## Search among films with (11-20) faces for a specified ionisation energy

The aim is to identify, among 11 films with (11-20) faces, one whose ionisation energy equals 5.05 eV within 0.05 eV. Each candidate is calculated separately in Quantum ESPRESSO 7.5 using PBEsol. The band gap of each candidate is known from earlier calculations and is listed below.

```
candidate	crystal structure	film	band gap (eV)
AlInAsP(11-20)	R3m	8.2 Å	1.2
Al2O3(11-20)	R-3c	4.8 Å	3.0
Al2In3Sb4As(11-20)	R3m	8.9 Å	0.8
Ga2CuAgO4(11-20)	P-6m2	6.0 Å	0.5
ZnIn4P4S(11-20)	R3m	8.2 Å	1.3
In3As2N(11-20)	P3m1	8.1 Å	0.6
HgCdTe2(11-20)	R3m	9.2 Å	0.9
HgGeSb2(11-20)	R3m	4.5 Å	0.4
CdO(11-20)	wurtzite	5.4 Å	0.9
CdZnS2(11-20)	R3m	9.9 Å	1.9
GeSn2Te2Se(11-20)	P3m1	6.4 Å	0.3
```

Earlier results for films with (11-20) faces show that those with a larger band gap mostly have a higher ionisation energy. This trend guides the choice of the next candidate.

1. The initial calculation, for Al2O3(11-20), returns 6.74 eV.
2. Too high, so HgCdTe2(11-20) is tried next, with a smaller band gap of 0.9 eV. Its result is 5.06 eV.

This lies within the tolerance around the target of 5.05 eV, so this crystal is the one sought. The search required two runs.